The task is to tune the pressure for InAg7O4 (C2/m) until its mean nearest-neighbour distance is 2.0985 Å, give or take 0.0040 Å. Each run is a PBE calculation in VASP. Only 0, 5, 10 and 20 GPa can be used as settings.

Starting at 10 GPa gives 2.0770 Å. We try 5 GPa next, because the value is too low and pressure usually brings the atoms closer together. The run gives 2.0913 Å. The value moved the right way. It is still short of the target. At 0 GPa, further on, it is 2.1097 Å. The search ends without a match. The target of 2.0985 Å falls between the results for 0 GPa and 5 GPa. These are neighbouring settings, but both miss the tolerance. We report 5 GPa, which gives 2.0913 Å. Linear interpolation puts the target near 3.0 GPa.